### Biaxial strain in the (001) plane required for a given band gap of GaAlN2 (P-4m2)

Question: at which biaxial strain in the (001) plane does the band gap of GaAlN2 (P-4m2) reach 2.82 eV, within 0.01 eV? Calculations with PBEsol+D3 in SIESTA 5.4.2 are used to answer it. The structures used here come from a prior relaxation with PBEsol. Runs are possible only at the following settings: -2, -1, 0, +1 and +2 %.

A first calculation at 0 % gives 2.91 eV.

The result exceeds the target, and one run gives no direction. The second run, at +2 %, yields 2.82 eV. The result matches 2.82 eV within the tolerance. The search ends here.